For Nb6AsP5 (Imm2), the strain along [010] under uniaxial stress was sought at which the volume per atom equalled 15.969 Å³ to within 0.008 Å³. All runs used MACE-MPA-0 in MACE. Only the settings 0, +0.8, +1.6 and +2.4 % were available for runs.

Run one was done at 0 % and gave 15.860 Å³.

It was known that stretching a crystal usually gives it more volume. As the current value was too low, the search moved to +1.6 %, which gave 15.967 Å³. That value lay within the tolerance, and the search was closed.